This section looks for the pressure at which the density of GeC (R-3m) comes to 5.24 g/cm³ (to within 0.03 g/cm³). The calculations use PBE+D3(BJ) in VASP 6.6.1. Calculations can be run only at the following settings: 0, 1.5, 3, 4.5 and 6 GPa.

The search starts at 1.5 GPa. The result there is 4.75 g/cm³. The current value is too low. It is known that pressure raises the density, so the appropriate next step is 3 GPa, for which the value is 4.93 g/cm³. A linear estimate from the last two runs puts the target at roughly 5.6 GPa. We therefore run at 6 GPa, the closest available setting, and obtain 5.23 g/cm³. The value lies inside the tolerance, so the search finishes with three runs.